UPET calculations with PET-OMAD-S guide the search. The target is a volume per atom of 11.53 Å³ for Sc2Si2O7 (C2/m), within 0.02 Å³. We vary the biaxial strain in the (001) plane. Our data set gives results at -2, -1, 0, +1 and +2 % only.

The search starts at 0 %, with a result of 11.48 Å³.

Here stretching a crystal usually gives it more volume. Our result is too low, so +1 % is the sensible next step. It yields 11.59 Å³. The target of 11.53 Å³ sits between the results of 0 % and +1 %, two adjacent settings. Neither is close enough. So the search stops here. The nearer one is 0 %, which gives 11.48 Å³. A straight line between them meets the target at about +0.5 %.